# Worked solution: matching the density of ZnCu2GeSe4 (I-42m) by choice of pressure

The task is to find the pressure that brings the density of ZnCu2GeSe4 (I-42m) to 5.699 g/cm³ within 0.008 g/cm³. I use PBEsol in VASP 6.6.1 for each run. I can only carry out calculations at 0, 0.5, 1 and 2 GPa and at no other setting.

The first run, at 0 GPa, gives 5.620 g/cm³. With the value too low, I use the fact that pressure raises the density and pick 1 GPa next. This gives 5.698 g/cm³. The result lies within the tolerance, and I end the search.